At which pressure does the volume per atom of HgTe (rock salt) come to 27.35 Å³, within 0.09 Å³? We answer this with calculations using r2SCAN in GPAW. The settings available for the runs were 0, 1, 2, 3 and 4 GPa, and no others.

We start at 0 GPa, which gives 28.29 Å³. The value so far is too high. Since pressure lowers the volume per atom, the next setting should lie on the side that corrects this, so we try 1 GPa, which gives 27.79 Å³. From the last two runs, a linear estimate gives about 1.9 GPa. We take the nearest available setting, 2 GPa, and obtain 27.33 Å³. The result is within the tolerance, so the search is complete after three runs in total.